Screening crystals of space group Pm that contain fluorine by band gap

Which of 9 crystals of space group Pm that contain fluorine has a band gap of 4.62 eV, within 0.20 eV? We calculate the band gap for one candidate at a time, with PBEsol in GPAW 26.7.0.

We start from the formation energy values of the candidates, which come from earlier calculations:

| candidate | formation energy (eV/atom) |
|---|---|
| BaSr2PbHF7 | -3.11 |
| Mo2Sn2N5F5 | -0.92 |
| Ba4Cl5F3 | -3.07 |
| Na8Tl2Br2Cl7F | -1.70 |
| Na8Tl2Br2ClF7 | -2.12 |
| Ba3CdF8 | -3.39 |
| Ba4Cl3F5 | -3.34 |
| CsGeI2F | -1.47 |
| Na8Tl2Br2Cl3F5 | -1.97 |

Earlier results show a rule for crystals of space group Pm that contain fluorine: if the formation energy is higher, the band gap is mostly smaller. The choice follows this rule.

Starting with Na8Tl2Br2ClF7, we get a band gap of 0.71 eV. The result is below the target, so we move to a lower formation energy. The crystal Ba3CdF8, at -3.39 eV/atom, gives 4.69 eV. So this is the crystal we wanted, found after two runs.